The aim is a crystal among 15 crystals that contain nitrogen whose effective hole mass is 1.375 mₑ, within 0.050 mₑ. The effective hole mass is obtained with rev-vdW-DF2 in CP2K for one candidate after another.

The following values of minimum direct gap come from earlier calculations on the candidates.

\begin{tabular}{lrr}
\hline
candidate & structure & minimum direct gap (eV) \\
\hline
YScAl4N6 & Cm & 2.80 \\
Sc3Al2InN6 & P31m & 2.37 \\
NaN3 & C2/m & 4.37 \\
LiCSN & R3m & 4.73 \\
GaN & zinc blende & 1.42 \\
YAl2Ga3N6 & Cm & 2.12 \\
ScInN2 & R3m & 0.89 \\
Sc2Al2GaN5 & C2/m & 1.59 \\
Sc2GaN3 & I4/mmm & 0.49 \\
YAl2InN4 & P-42m & 1.74 \\
HfGe5N8 & R-3m & 0.67 \\
B2PN & C2/m & 1.09 \\
AlBN2 & P3m1 & 1.68 \\
HfGe5N8 & I-4 & 1.19 \\
Sc2Al2InN5 & C2/m & 1.62 \\
\hline
\end{tabular}

Earlier results for crystals that contain nitrogen show that those with a larger minimum direct gap mostly have a larger effective hole mass. This trend guided the choice of candidates.

The first candidate is HfGe5N8 (I-4), with an effective hole mass of 1.066 mₑ.

Too low, so the search moves to a larger minimum direct gap. YAl2InN4, with 1.74 eV, gives 1.366 mₑ.

This crystal meets the target of 1.375 mₑ, so the search stops here.